The question addressed by these PBEsol+DMFT calculations in w2dynamics is at which biaxial strain in the (100) plane the Sommerfeld coefficient of Co4Ni (Immm) equals 12.79 mJ/(K²·mol of atoms), within a tolerance of 0.10 mJ/(K²·mol of atoms). The geometries of the crystals come from an earlier relaxation with PBEsol. The calculations assume a paramagnet at 600 K. Only the settings -2, -1, 0 and +1 % were available for the runs.

Starting from 0 %, the first result is 13.49 mJ/(K²·mol of atoms). The first value lies above the target, but with only one point the direction is unclear. A second run at +1 % gives 14.35 mJ/(K²·mol of atoms). A straight line through the last two runs reaches the target at about -0.8 %. The nearest available setting is -1 %, which gives 12.73 mJ/(K²·mol of atoms). This meets the target of 12.79 mJ/(K²·mol of atoms) within the tolerance, so the search stops after three runs.

The following table gathers every run from the preceding description, in chronological order.

```
strain (%)  Sommerfeld coefficient γ (mJ/(K²·mol of atoms))
0                                                     13.49
1                                                     14.35
-1                                                    12.73
```